Calculations with rSCAN in Quantum ESPRESSO 7.5 are used to find the shear strain between [0001] and [1-100] at which the band gap of SiC (P6_3mc) matches 2.56 eV, with a tolerance of 0.01 eV. Prior to these calculations, the crystal structures were relaxed with HSE06. Runs were possible at 0, +1.5, +3 and +4.5 % only, and the discussion below is confined to these settings.

At 0 %, the initial calculation yields a value of 2.61 eV.

With the initial run placed at the end of the range and its result lying above the target, every remaining candidate setting lies on a single side. Of these, +3 % is taken next, and it gives 2.46 eV.

A straight line through the last two results reaches the target at about +1.0 %. The nearest available setting is +1.5 %, which gives 2.56 eV.

This lies within the tolerance, and the search therefore ends after three runs.